I looked for the biaxial strain in the (001) plane that gives ZrHf4N5 (I4/mmm) an in-plane stress of −7.580 GPa, allowing 1.000 GPa either way. The calculations use PBEsol in CP2K. The available runs cover -2, -1, +1 and +2 % and nothing in between.

Starting at −2 %, I obtain −15.631 GPa. At this point the value was too low, and it is known that more stretching needs more tensile stress. Following that, I tried +1 %, which gave 6.355 GPa. A straight line through the last two runs reaches the target at about −0.9 %. The nearest setting available is −1 %, which gives −7.285 GPa. That is within the tolerance, so I ended the search here after three runs.

All runs described above are listed below in the order I made them.

```
strain (%)  in-plane stress (GPa)
−2                        −15.631
1                           6.355
−1                         −7.285
```